The question is which of 12 crystals that contain silicon reaches a mean nearest-neighbour distance of 1.7412 Å, within 0.0300 Å. Candidates are calculated one after another using MACE-MPA-0 in MACE.

For guidance, the known mean atomic mass of all candidates:

<table>
<tr><th>candidate</th><th>structure</th><th>mean atomic mass (u)</th></tr>
<tr><td>TaNbSiC</td><td>P4/mmm</td><td>78.5</td></tr>
<tr><td>Cr3FeSi4</td><td>R3</td><td>40.5</td></tr>
<tr><td>RbScSiO4</td><td>P6_3</td><td>31.8</td></tr>
<tr><td>Si4Ge11Sn</td><td>Pm</td><td>64.4</td></tr>
<tr><td>Zn3Ni10Si3</td><td>Amm2</td><td>54.2</td></tr>
<tr><td>Si5GeSnC5</td><td>P3m1</td><td>32.7</td></tr>
<tr><td>Ni2PtRuSi2Ge2</td><td>Pm</td><td>76.9</td></tr>
<tr><td>SiN2O7</td><td>P6_3/m</td><td>16.8</td></tr>
<tr><td>Ti2SiGe3</td><td>C222</td><td>57.0</td></tr>
<tr><td>Zr4Hf3Si</td><td>Pmm2</td><td>116.1</td></tr>
<tr><td>GeSiC2</td><td>P3m1</td><td>31.2</td></tr>
<tr><td>ZrHfSiB</td><td>P4/mmm</td><td>77.2</td></tr>
</table>

In crystals that contain silicon, mean atomic mass is a useful guide, since earlier results mostly pair a higher mean atomic mass with a larger mean nearest-neighbour distance. First candidate: Zr4Hf3Si, with a mean nearest-neighbour distance of 2.9323 Å. The value lies above the target. A lower mean atomic mass is called for, and Si5GeSnC5, at 32.7 u, gives 1.9580 Å. That is too high, so the next candidate should have a lower mean atomic mass: SiN2O7, with 16.8 u, which gives 1.4162 Å. Linear estimate from the last two results: a mean atomic mass of about 26.3 u. Next is GeSiC2 (31.2 u), the closest left, with 1.9353 Å. Ending the search here. From the results so far and the guiding rule, the wanted crystal should have its mean atomic mass between 16.8 u and 31.2 u. No candidate left untried falls between these values. Closest so far: GeSiC2 at 1.9353 Å.